Candidates are calculated one after another until one has a band gap of 0.57 eV, within 0.06 eV. The pool holds 10 crystals that contain indium. The method is r2SCAN in the unnamed plane-wave code. Each candidate has a volume per atom from earlier calculations. These values are collected in the table.

| candidate | volume per atom (Å³) |
|---|---|
| In2Sb (P6_3/mmc) | 27.3 |
| Al2InN3 (P1) | 12.0 |
| InAs (wurtzite) | 28.5 |
| GaIn2P3 (P3m1) | 23.9 |
| La2In8Rh (P4/mmm) | 25.2 |
| Ga3InP4 (P-43m) | 21.6 |
| Ga3InN4 (P-4m2) | 12.3 |
| InSb3 (Fm-3m) | 26.8 |
| InBi (zinc blende) | 38.6 |
| InSe (C2/m) | 28.6 |

Among crystals that contain indium, a larger volume per atom mostly goes with a smaller band gap. This rule comes from earlier results. It is used to pick the next candidate. The first candidate is La2In8Rh. Its band gap comes out as 0.00 eV. The value is too low. The search moves to a smaller volume per atom. For Ga3InP4, with 21.6 Å³, the result is 1.60 eV. The linear estimate from the last two results is a volume per atom of roughly 23.9 Å³. GaIn2P3, with 23.9 Å³, is the closest of those left, and its result is 0.95 eV. The search ends without a match. The results so far and the rule that guided the search place the wanted volume per atom between 23.9 Å³ and 25.2 Å³. No untried candidate has a volume per atom in that range. The closest result was that of GaIn2P3, at 0.95 eV.